Which of 14 films with (11-20) faces that contain phosphorus has a work function of 4.61 eV, within 0.06 eV? Each candidate is calculated in turn. The calculations use PBEsol in the unnamed plane-wave code.

For each candidate, the mean nearest-neighbour distance is known from previous calculations. The table collects these values.

| candidate | crystal structure | film | mean nearest-neighbour distance (Å) |
|---|---|---|---|
| Hf2AsP(11-20) | P6_3/mmc | 7.4 Å | 2.52 |
| Ni2AsP(11-20) | P-6m2 | 7.0 Å | 2.25 |
| HfP(11-20) | P6_3/mmc | 3.6 Å | 2.50 |
| AsP(11-20) | R3m | 16.3 Å | 2.35 |
| Ta6SiAs2P3(11-20) | – | 10 Å, Si at the surface | 2.49 |
| Sc2BiP(11-20) | P6_3/mmc | 9.4 Å | 2.63 |
| SrPdP(11-20) | P6_3/mmc | 6.1 Å | 2.58 |
| MoP(11-20) | WC type | 11.2 Å | 2.41 |
| ScP(11-20) | P6_3/mmc | 9.2 Å | 2.56 |
| Al4SbP3(11-20) | R3m | 6.0 Å | 2.38 |
| Hf4BiAsP2(11-20) | P-6m2 | 5.6 Å | 2.53 |
| Al4SbAsP2(11-20) | R3m | 6.0 Å | 2.40 |
| TiWPC(11-20) | R3m | 4.7 Å | 2.18 |
| GaInP2(11-20) | R-3m | 3.7 Å | 2.38 |

Among films with (11-20) faces that contain phosphorus, a larger mean nearest-neighbour distance mostly goes with a smaller work function. Earlier results show this. The choice of candidate follows from it. The first candidate is Hf2AsP(11-20). Its work function comes out at 4.11 eV. This lies below the target. The search moves to a smaller mean nearest-neighbour distance. The candidate is MoP(11-20) (2.41 Å), and it gives 4.62 eV. It matches the target of 4.61 eV. The search stops after two runs.